Finding the pressure that gives RbLaO2 (R-3m) a chosen mean nearest-neighbour distance

For RbLaO2 (R-3m), we need the pressure at which its mean nearest-neighbour distance comes to 2.539 Å within 0.003 Å. We find it with LDA runs in CP2K. Only the settings 0, 2.5, 5 and 7.5 GPa are available for runs.

First, at 0 GPa: 2.562 Å. The value so far is too high. Since pressure usually brings the atoms closer together, the next run uses 5 GPa, which gives 2.521 Å.

Linearly, the last two runs point to about 2.8 GPa. Running at 2.5 GPa, the nearest available, yields 2.540 Å. Since this falls within the tolerance, no further run is needed.

All runs, in the sequence in which they were carried out, are collected here.

```
pressure (GPa)  mean nearest-neighbour distance (Å)
0                                             2.562
5                                             2.521
2.5                                           2.540
```